Among 11 films that contain magnesium, we look for a surface energy of 0.99 J/m² within 0.03 J/m². Candidates are run one after another with PBEsol in VASP. From earlier calculations, the mean nearest-neighbour distance of every candidate is already known:

```json
[
  {"candidate": "Ca2MgZnPd(100)", "crystal structure": "Imm2", "film": "4.4 Å", "mean nearest-neighbour distance (Å)": 2.6588},
  {"candidate": "MgCd2HgSe4(010)", "crystal structure": "Cm", "film": "8.6 Å", "mean nearest-neighbour distance (Å)": 2.5691},
  {"candidate": "MgWO4(001)", "crystal structure": "P2/c", "film": "4.9 Å", "mean nearest-neighbour distance (Å)": 1.8106},
  {"candidate": "MgSnSb2(11-20)", "crystal structure": "R3m", "film": "9.3 Å", "mean nearest-neighbour distance (Å)": 2.7672},
  {"candidate": "Ba2MgSO6(110)", "crystal structure": "Fm-3m", "film": "8.2 Å", "mean nearest-neighbour distance (Å)": 1.9358},
  {"candidate": "Mg2Zn3S5(11-20)", "crystal structure": "R3m", "film": "7.7 Å", "mean nearest-neighbour distance (Å)": 2.3040},
  {"candidate": "MgCu(110)", "crystal structure": "P4mm", "film": "8.8 Å", "mean nearest-neighbour distance (Å)": 2.5425},
  {"candidate": "Mg2Pb(10-10)", "crystal structure": "CdI2 type", "film": "11.7 Å", "mean nearest-neighbour distance (Å)": 3.0450},
  {"candidate": "Mg6SiSn2(001)", "crystal structure": "Immm", "film": "21.0 Å", "mean nearest-neighbour distance (Å)": 2.7879},
  {"candidate": "Sr5Mg(10-10)", "crystal structure": "R32", "film": "8.1 Å", "mean nearest-neighbour distance (Å)": 3.6106},
  {"candidate": "Mg2SeS(110)", "crystal structure": "P4/mmm", "film": "8.0 Å", "mean nearest-neighbour distance (Å)": 2.5937}
]
```

Earlier results for films that contain magnesium show that those with a larger mean nearest-neighbour distance mostly have a lower surface energy. This guides the choice of candidates.

1. For MgSnSb2(11-20), the first candidate, the result is 0.42 J/m².
2. Below target, so we choose a smaller mean nearest-neighbour distance. MgWO4(001) (1.8106 Å) gives 0.98 J/m².

That matches the target of 0.99 J/m², and the search among crystals stops here.